Calculations with PBE+D3(BJ) in VASP were used to find the biaxial strain in the (0001) plane at which the volume per atom of Sb2TeSe2 (R-3m) is 27.591 Å³, within 0.040 Å³. There are no runs outside -1, 0, +1 and +2 %, so intermediate settings cannot be checked.

I began at 0 % and got 27.868 Å³. The last value is too high, and stretching a crystal usually gives it more volume. The next setting is therefore -1 %, with a result of 27.606 Å³. That is within the tolerance of the target, so the search stops here after two runs.